Adjusting biaxial strain in the (001) plane to reach a set maximum atomic spin moment for MnFeCo3Ni3 (P-4m2)

At which biaxial strain in the (001) plane does the maximum atomic spin moment of MnFeCo3Ni3 (P-4m2) come to 2.973 μB, within 0.005 μB? This is determined by calculations with PBE in VASP. Only -1, 0, +1 and +2 % are available as settings for the runs.

Run 1 at 0 %: 2.896 μB. The value falls short of the target. To establish which way to go, a run at +2 % follows. It gives 2.976 μB. This agrees with the target within tolerance, which ends the search. Exactly 2.973 μB would correspond to about +1.92 %, by interpolation between runs.